**The formation energy of crystals of space group R-3m and the closest match to a target**

A formation energy of −0.999 eV/atom, within 0.060 eV/atom, is the target for a search among 16 crystals of space group R-3m. The calculations use PBE in VASP, one candidate after another. The mean atomic mass of each candidate is already known:

```
candidate,mean atomic mass (u)
Mn3Cu2O5,37.2
TaNb3N4,64.5
Ga3Ni8Re4Ge,93.5
Sn4As3,99.9
CrAuO2,70.2
Y2Mn5Co12,61.0
ScTaP2Cl2,59.8
Pr4Mn3B6,61.0
MnMo3,85.7
ZrSn3S8,58.7
CsCrS2,62.3
In5Bi,130.5
Sm2Mn15Ni2,65.4
FeNi4Pt2,97.3
CsNaCl2,56.7
Cu5Ru2,74.3
```

For crystals of space group R-3m, earlier results link a higher mean atomic mass to a higher formation energy in most cases. The choice of the next candidate follows this trend.

The first candidate is Sm2Mn15Ni2, with a formation energy of 0.030 eV/atom. Since the value lies above the target, Mn3Cu2O5 is chosen next for its lower mean atomic mass of 37.2 u. It yields −1.039 eV/atom. This is the crystal that was looked for, and the search stops here.